Using PBEsol in SIESTA 5.4.2, I calculate the density of 12 crystals of space group Cm that contain oxygen one at a time until one gives 5.418 g/cm³ within 0.100 g/cm³. The mean atomic mass of each candidate is already known and is listed below.

```
candidate  mean atomic mass (u)
ScGa3O6                   35.01
Y3AlO6                    38.97
NbVWO8                    41.43
ScIn3O6                   48.54
TiTa2VO8                  49.06
Sb6C5O5                   54.41
ScAl3O6                   22.19
Sc2SiGeO7                 27.51
Cd2CuGeO4                 53.12
MgZnGe2O6                 33.09
K3TaNb2O9                 41.87
MgZnO2                    30.42
```

Earlier results for crystals of space group Cm that contain oxygen show that those with a higher mean atomic mass mostly have a higher density. I used this to choose among the candidates.

My first calculation is for NbVWO8 and gives 5.180 g/cm³.

Too low, so next comes K3TaNb2O9 with a higher mean atomic mass of 41.87 u, giving 5.466 g/cm³.

This is the crystal I was looking for.